Among 14 crystals that contain lead, one with a volume per atom of 12.445 Å³ to within 0.500 Å³ was sought. Candidates were calculated one at a time with MACE-MPA-0 in MACE. The mean atomic mass is already known for every candidate and is listed below.

| candidate | mean atomic mass (u) |
|---|---|
| MgPb3S4 (Pm-3m) | 96.8 |
| NbFePb2O6 (P4/mmm) | 65.9 |
| Zn3Pb3SeS5 (P3m1) | 88.1 |
| Mg3PbS4 (R3m) | 51.0 |
| LaTiAlPbO6 (P4/nmm) | 51.7 |
| ZrSnPb2O6 (Fm-3m) | 72.0 |
| Ge3PbSe2S2 (Imm2) | 80.9 |
| Si4Ge4PbC (Imm2) | 62.2 |
| Si5Ge5Pb2 (Pm) | 76.5 |
| Sr2HfPbO6 (Amm2) | 65.7 |
| BaSrSnPbO6 (F-43m) | 64.7 |
| BaTi3Pb2O9 (P3m1) | 56.0 |
| SrRu2PbO6 (Amm2) | 59.3 |
| MgSn2PbO6 (P4/mmm) | 56.5 |

Among crystals that contain lead, a higher mean atomic mass has mostly gone with a larger volume per atom in earlier results, and the choice of candidates follows this trend.

The first candidate is Sr2HfPbO6, with a calculated volume per atom of 15.052 Å³. Too high. A crystal with a lower mean atomic mass is chosen, SrRu2PbO6 (59.3 u), and gives 12.674 Å³. Because this result lies within the tolerance, this crystal is the one sought, identified after two runs.